At which shear strain between [1-100] and [0001] does the effective hole mass of Tl3SbTe3 (R3m) reach 0.532 mₑ, within 0.020 mₑ? Calculations with PBE in GPAW can answer this. Runs were possible at a fixed set of settings only. These were 0, +1.5, +3 and +4.5 %.

At +3 %, the calculation gives 0.471 mₑ.

The result is below the target. We need a second point to learn the direction. At +1.5 %, we get 0.528 mₑ. The target is reached, and the search ends after two runs.